### Finding the pressure at which FePd (P4/mmm) reaches a target lattice parameter a

To locate the pressure at which FePd (P4/mmm) attains a lattice parameter a of 2.679 Å within 0.002 Å, we performed PBE calculations in Quantum ESPRESSO at several settings. The setup permits computations at 0, 2.5, 5, 7.5 and 10 GPa, and no further settings are included in the series.

Starting at 0 GPa, we obtain 2.719 Å. As the current result is too high and pressure usually shortens the lattice parameters, the search continues on the side this indicates, with 5 GPa. That run gives 2.692 Å. Fitting a straight line to the last two results suggests a setting of about 7.4 GPa. The run at 7.5 GPa, which is closest to this estimate, gives 2.680 Å. With this value inside the tolerance, the search is complete after three runs.